Among 9 crystals of space group R-3m, one with a density of 3.550 g/cm³ within 0.100 g/cm³ is sought. BLYP+D3(BJ) calculations in SIESTA 5.4.2 treat one candidate at a time. For every candidate the mean atomic mass is available beforehand:

| candidate | mean atomic mass (u) |
|---|---|
| KN3 | 20.3 |
| CuAg7O4 | 73.6 |
| Ca2PI | 59.5 |
| Ba2PI | 108.1 |
| NaN3 | 16.3 |
| Sr2PI | 83.3 |
| LiN3 | 12.2 |
| MgCl2 | 31.7 |
| Mg2PI | 51.6 |

In earlier results for crystals of space group R-3m, those whose mean atomic mass is higher mostly have a higher density. The selection follows this rule, restricted to crystals of space group R-3m.

Starting with KN3, the calculated density is 1.695 g/cm³.

Below target, so a higher mean atomic mass is needed. Ca2PI, at 59.5 u, gives 3.514 g/cm³.

This matches the target of 3.550 g/cm³ within the tolerance, so the crystal is the one looked for.